**The pressure at which NiCu (R-3m) attains a chosen lattice parameter c**

We ask at which pressure the lattice parameter c of NiCu (R-3m) reaches 12.25 Å, within 0.01 Å, and answer this with MEAM calculations in LAMMPS. Runs are available at 0, 2, 4 and 6 GPa and at no other settings.

A first run at 0 GPa returns 12.35 Å. The value so far is too high. Since pressure usually shortens the lattice parameters, the next run moved to 4 GPa, which gave 12.25 Å. This meets the target of 12.25 Å within the tolerance, which concludes the search.